## Search among crystals that contain germanium for a given effective electron mass

The question is which of 11 crystals that contain germanium has an effective electron mass of 0.57 mₑ, within 0.04 mₑ. The effective electron mass is calculated for one candidate at a time with PBEsol in GPAW.

The following table lists the previously calculated band gap of each candidate.

| candidate | structure | band gap (eV) |
|---|---|---|
| ZrTi2GeO8 | I-4m2 | 1.790 |
| Hf3Ge3N8 | C2 | 1.669 |
| Ga4SiGeSe2 | I-4 | 0.627 |
| ZrZn2Cu4GeS8 | Amm2 | 0.516 |
| Ba4SiGe3O12 | P1 | 3.711 |
| ScTaSiGeO8 | I-4m2 | 3.777 |
| Ga2GeSe | I-42d | 0.316 |
| ScTaGe2O6 | Fm-3m | 1.625 |
| Li2GePbSe4 | I-4 | 0.643 |
| Si15Ge | Amm2 | 0.429 |
| Zn2GePb2O8 | C2/m | 0.394 |

The choice was guided by a trend seen in earlier results for crystals that contain germanium: a larger band gap mostly comes with a larger effective electron mass.

1. The search begins with ZrZn2Cu4GeS8. Its effective electron mass comes out as 0.17 mₑ.
2. Too low a value is obtained, so the search moves to a larger band gap. ScTaGe2O6, at 1.625 eV, gives 0.28 mₑ.
3. As the result is below the target, ZrTi2GeO8 was chosen next for its larger band gap (1.790 eV). This gives 1.02 mₑ.
4. Too high a value is obtained, so the search moves to a smaller band gap. Hf3Ge3N8, at 1.669 eV, gives 0.60 mₑ.

This is therefore the crystal that was being looked for, with the target of 0.57 mₑ met within tolerance.